At which uniaxial strain along z does the volume per atom of Ag2O (Pn-3m) reach 18.33 Å³, within 0.03 Å³? Calculations with PBE in the unnamed code answer this. We can compute the crystal only at -3, -2.4, -1.8, -1.2, -0.6 and 0 %.

The search opens at 0 % with a result of 18.58 Å³.

The value so far is too high. Since stretching a crystal usually gives it more volume, the next run moves to −1.2 %, which gives 18.35 Å³. That is within the tolerance, so the search stops here.